**Tuning the electron affinity of CdO (zinc blende) by thickness of a film with (110) faces**

For CdO (zinc blende), we need the thickness of a film with (110) faces at which its electron affinity comes to 5.254 eV within 0.020 eV. We find it with PBEsol runs in GPAW 26.7.0. Only the settings 5.4, 7.2, 9 and 10.7 Å are available for runs.

A first run at 10.7 Å returns 5.388 eV. Since the opening run used a limiting setting and its value was too high, only one side is left to try. Running 7.2 Å next gives 5.199 eV.

The results at 7.2 Å and 10.7 Å enclose the target, so 9 Å comes next and yields 5.256 eV. This lies within the tolerance of the target, so the search ends after three runs.